Locating a target maximum zone-centre phonon frequency without LO shift for AlAs (zinc blende) by scanning the biaxial strain in the (111) plane

At which biaxial strain in the (111) plane does AlAs (zinc blende) attain a maximum zone-centre phonon frequency without LO shift of 361.87 cm⁻¹, within 1.00 cm⁻¹? r2SCAN+D4 calculations in the unnamed code address this. We considered exclusively the values -2, -1, 0, +1 and +2 %.

Initially, at −2 %, the value is 376.04 cm⁻¹.

An initial calculation at the limit of the range gave a value above the target. Only settings in one direction are therefore left, and 0 % follows with 361.69 cm⁻¹.

This lies within the tolerance of the target, so the search ends after two runs.